**Finding the pressure at which Co3Ni4Pd8Pt (R3m) reaches a target lattice parameter c**

Here the pressure is varied until the lattice parameter c of Co3Ni4Pd8Pt (R3m) comes to 100.646 Å, allowing 0.100 Å either way. Each run is a PBEsol calculation in the unnamed plane-wave code. Only the following settings can be run: 0, 4, 8 and 16 GPa.

The first calculation is at 4 GPa and yields 101.234 Å. Here it helps to recall that pressure usually shortens the lattice parameters. The value is currently too high, so the next run uses 16 GPa and gives 99.646 Å. A linear estimate based on the last two runs suggests 8.4 GPa. The closest setting is 8 GPa, and the calculation there gives 100.666 Å. This result is close enough to 100.646 Å, and the search ends after three runs.